Selecting a crystal by density of states near the Fermi level among crystals of space group Pm that contain germanium

Among 14 crystals of space group Pm that contain germanium, a crystal with a density of states near the Fermi level of 0.307 states/eV per atom, within 0.008 states/eV per atom, is sought. Each density of states near the Fermi level comes from a PW91 calculation in GPAW, done one candidate after another. The crystal structures had been relaxed with PBE before these calculations. The table lists the mean atomic mass of each candidate, which is already known.

\begin{tabular}{lr}
\hline
candidate & mean atomic mass (u) \\
\hline
Ni3IrSi3Ge & 66 \\
Pt2Ir2Si3Ge & 116 \\
Ni3PdSi3Ge & 55 \\
Ni3PtSiGe3 & 77 \\
Ni2Pt2Si3Ge & 83 \\
Pt3IrSi3Ge & 117 \\
Pt3RuSi3Ge & 105 \\
Ni3RuSi3Ge & 54 \\
Pd2Pt2Si3Ge & 95 \\
Si3GeSn4 & 79 \\
Zr2Ti2Si3Ge & 54 \\
CoPt3Si3Ge & 100 \\
GeSn4Pb3 & 146 \\
Ni3PtSi3Ge & 66 \\
\hline
\end{tabular}

Guiding the choice here is a trend from earlier results for crystals of space group Pm that contain germanium, in which a higher mean atomic mass mostly comes with a lower density of states near the Fermi level.

1. Starting with Pt3IrSi3Ge, the density of states near the Fermi level comes out as 0.260 states/eV per atom.
2. Since the result is too low, CoPt3Si3Ge is chosen for its lower mean atomic mass (100 u). It gives 0.305 states/eV per atom.

That value lies within the tolerance, and the search among crystals ends here after two runs.